# Picking one of the crystals that contain sulfur by its formation energy

Among 9 crystals that contain sulfur, we looked for one with a formation energy of -0.3861 eV/atom, within 0.0400 eV/atom. The formation energy was calculated with PET-OMat-S in UPET, candidate by candidate.

The table below lists the known mean atomic mass of each candidate.

```
candidate   structure  mean atomic mass (u)
BeHg2S3          Imm2                 84.40
TaVS8            P422                 48.84
Mg5Hg2TeS6        R3m                 60.19
Y2MgSnS6        P-6m2                 51.32
InCo3PbS2        R-3m                 80.42
Zn8Se3S5         P3m1                 57.52
Pb4SeS3          Cmmm                125.49
Sc2TiS4Cl2     I4/mmm                 37.44
Zn3Hg5SeS7       P3m1                 93.91
```

The choice followed earlier results for crystals that contain sulfur. In these, the formation energy was mostly higher where the mean atomic mass was higher.

The first candidate was Y2MgSnS6. Its formation energy came out as -1.2787 eV/atom.

Below the target. A crystal with a higher mean atomic mass was needed. We took Zn3Hg5SeS7 (93.91 u), which gave -0.3425 eV/atom.

Fitting a straight line to the last two results gave a mean atomic mass of about 91.93 u. The next run was on BeHg2S3, with 84.40 u. The value was -0.3849 eV/atom.

This was the crystal we were looking for. The search stopped.